The aim is to establish, by PBE+D3(BJ) calculations in GPAW 26.7.0, the biaxial strain in the (100) plane at which the mean nearest-neighbour distance of VF4 (Cmmm) equals 1.842 Å to within 0.001 Å. Only the settings -2, -1, 0, +1 and +2 % are available for calculation.

The first run, at 0 %, gives 1.837 Å. Because stretching a crystal usually moves its atoms apart, a value that is too low points towards +1 %. That setting is run next and yields 1.839 Å. A straight line through the last two runs suggests +2.5 %. The nearest setting that can be used is +2 %, giving 1.842 Å. That lies within tolerance, and no further runs are needed.